Target: a Fermi velocity of 3.11 ×10⁵ m/s, within 0.01 ×10⁵ m/s, for FeO (rock salt). Setting varied: biaxial strain in the (111) plane. Method: PBEsol in ABINIT 10.8.3. Only the settings 0, +0.8, +1.6 and +2.4 % can be computed.

At 0 %, the first run yields 3.26 ×10⁵ m/s.

Starting from an end of the range gave a value that was too high. All remaining settings lie on one side, and +1.6 % is next. The result is 3.11 ×10⁵ m/s.

That result meets the target of 3.11 ×10⁵ m/s within the tolerance. The search stops after two runs.